# Tuning the density of BAs (zinc blende) by varying the biaxial strain in the (001) plane

We look for the biaxial strain in the (001) plane that brings the density of BAs (zinc blende) to 5.118 g/cm³, with a tolerance of 0.010 g/cm³, using RPBE calculations in SIESTA. The runs are restricted to -2.4, -1.6, -0.8 and 0 %, and no other settings can be used.

We start at −1.6 %, which gives 5.049 g/cm³. Our value is too low. It is known that stretching a crystal usually lowers its density, so the search continues with −2.4 %. This gives 5.116 g/cm³. This result is close enough to the target, so no further runs are needed.